The question addressed is at which biaxial strain in the (0001) plane the mean nearest-neighbour distance of ZnCdSi2O6 (R3) reaches 1.8660 Å, within 0.0020 Å. This is answered by r2SCAN calculations in VASP. Only the settings 0, +1.5, +3 and +4.5 % are available for the runs.

A first run was made at +4.5 %, giving 1.8824 Å.

The result so far is too high. Given that stretching a crystal usually moves its atoms apart, the appropriate next setting is +3 %, and the value obtained with it is 1.8660 Å.

The result lies within the tolerance of the target, and no further runs are made. In total, two runs were required.